### Search over biaxial strain in the (0001) plane for a chosen minimum direct gap of AlInO3 (R3c)

Target: a minimum direct gap of 3.98 eV for AlInO3 (R3c), within 0.02 eV. Calculations with HSE06@PBE in GPAW search over biaxial strain in the (0001) plane. All crystal structures had first been relaxed with PBEsol. The search is limited to runs at -1.6, -0.8, 0, +0.8 and +1.6 %.

At −0.8 %, the result is 4.12 eV. One run cannot tell which way lowers the value. A run at −1.6 % gives 4.19 eV. A straight line through the last two runs reaches the target at about +0.80 %. The nearest available setting, +0.8 %, gives 3.95 eV. The results at −0.8 % and +0.8 % bracket the target. At 0 %, between them, the result is 4.04 eV. The search ends without a match. The target of 3.98 eV falls between the results for 0 % and +0.8 %, both outside tolerance. +0.8 % comes closest with 3.95 eV, and linear interpolation puts the target at about +0.53 %.